Search among oxygen vacancies for a given defect formation energy

Which of 16 oxygen vacancies has a defect formation energy of 7.336 eV, within 0.200 eV? Candidates are calculated one after another with rev-vdW-DF2, run in VASP. Earlier calculations give the following values of maximum shift of a host atom for the candidates.

```
candidate  crystal structure                                                                              defect  max. shift of a host atom (Å)
Mg2CdSnO4                 Pm                           O vacancy (next to 1 Cd, 1 Mg and 2 Sn), cell of 31 atoms                            0.5
SiO2                  I4/mcm                                                         O vacancy, cell of 23 atoms                            0.1
MgPb3O4                 P4mm                                           O vacancy (2-fold site), cell of 31 atoms                            0.1
CrBrO                   Pmmn                                                         O vacancy, cell of 23 atoms                            0.1
BiC2O3                  C2/m                                           O vacancy (1-fold site), cell of 35 atoms                            0.6
MnH2O2                  C2/m                                                         O vacancy, cell of 29 atoms                            1.1
WMoO4                  P-6m2  O vacancy (next to 3 Mo), +2% biaxial strain in the (0001) plane, cell of 23 atoms                            0.1
CdSn5O6                 P4mm                                           O vacancy (site 1 of 3), cell of 23 atoms                            0.2
PbO                   P4/nmm                O vacancy, −1.5% biaxial strain in the (001) plane, cell of 31 atoms                            0.1
As3H5O10                 P-1                                           O vacancy (site 2 of 5), cell of 35 atoms                            1.0
SiGeO4                 P-4m2                                          O vacancy (next to 2 Ge), cell of 23 atoms                            0.2
AlHO2                 Cmc2_1                                           O vacancy (4-fold site), cell of 31 atoms                            0.1
MgO                rock salt                                                         O vacancy, cell of 31 atoms                            0.0
CrClO                   Pmmn                                                         O vacancy, cell of 23 atoms                            0.1
AgNO2                   Imm2                                                         O vacancy, cell of 31 atoms                            0.7
MgSnO2                    Pm                                           O vacancy (site 4 of 6), cell of 23 atoms                            0.3
```

The choice was guided by earlier results for oxygen vacancies: where the maximum shift of a host atom is larger, the defect formation energy is mostly lower. A first calculation, for the O vacancy in SiGeO4, gives 3.262 eV. Too low. Next comes the O vacancy in MgO, whose maximum shift of a host atom is smaller (0.0 Å). Result: 7.250 eV. With 7.250 eV, the O vacancy in MgO meets the target. This took two runs.